This search looks through 9 crystals that contain zinc for an effective electron mass of 0.475 mₑ, within 0.020 mₑ. I ran PBEsol calculations in VASP for one candidate after another. From earlier calculations I already have the minimum direct gap for every candidate, as shown in the following table.

| candidate | structure | minimum direct gap (eV) |
|---|---|---|
| ZnGa4As4S | R3m | 0.5 |
| Na3LiZn2S4 | Imm2 | 1.6 |
| Zn3In2GeO8 | Cm | 0.9 |
| MgZnCd2S4 | Cm | 1.6 |
| Zn3Cd3Te5Se | Cm | 0.3 |
| ZrZnO3 | R3c | 3.7 |
| MgZn4O5 | Cm | 1.0 |
| Zn3CdTe4 | P3m1 | 0.9 |
| NbZn2BiN4 | Pm | 1.1 |

Earlier results for crystals that contain zinc show that those with a larger minimum direct gap mostly have a larger effective electron mass. I use this to guide the choice.

My first calculation was for MgZn4O5. It gave 0.182 mₑ. The result is below the target. Next came Na3LiZn2S4, with a larger minimum direct gap of 1.6 eV, which gave 0.225 mₑ. To bring the value up, I picked ZrZnO3, with a larger minimum direct gap (3.7 eV), and got 0.483 mₑ. With this result inside the tolerance, I have found the crystal, after three runs.